**A search among films that contain gallium for a given ionisation energy**

We look for a crystal among 15 films that contain gallium whose ionisation energy is 5.58 eV, to within 0.03 eV. Each candidate is calculated in turn with rSCAN, using GPAW 26.7.0. The crystal structures used here had been relaxed beforehand with PBE. The following table lists the band gap of each candidate, taken from earlier calculations.

| candidate | crystal structure | film | band gap (eV) |
|---|---|---|---|
| AlGa2P3(100) | Cmc2_1 | 5.8 Å | 1.46 |
| GaAlSb2(11-20) | R3m | 11.0 Å | 0.82 |
| GaCuSe2(110) | I-42d | 10.1 Å | 1.15 |
| GaSb(110) | – | 13 Å, Sb at the surface | 0.63 |
| AlGaAsN(11-20) | P3m1 | 7.2 Å | 0.72 |
| Ga3Sb2As(110) | – | 13 Å, As at the surface | 0.63 |
| Ga2AsN(11-20) | P3m1 | 7.3 Å | 0.75 |
| GaAs(110) | zinc blende | 22.4 Å | 0.91 |
| Al2GaAs2P(100) | I-4m2 | 8.0 Å | 1.43 |
| GaCuTe2(11-20) | R-3m | 4.0 Å | 1.49 |
| GaP(10-10) | wurtzite | 13.4 Å | 1.65 |
| AlGa2SbP2(11-20) | P3m1 | 8.1 Å | 1.21 |
| CsGaS2(001) | C2/c | 11.0 Å | 3.02 |
| Ga3AsP2(11-20) | P3m1 | 7.9 Å | 1.48 |
| CaGa2Sb2(11-20) | R-3m | 4.4 Å | 1.02 |

In earlier results for films that contain gallium, crystals with a larger band gap were mostly found to have a higher ionisation energy. This is taken into account when selecting the next candidate. We start with Ga2AsN(11-20), which gives 5.26 eV. This is too low, so a crystal with a larger band gap is next: AlGa2SbP2(11-20), whose band gap is 1.21 eV. It gives 5.34 eV. That is below the target, so we choose GaP(10-10), whose band gap of 1.65 eV is larger. It gives 5.57 eV. The search is complete after three runs, with this crystal as the result.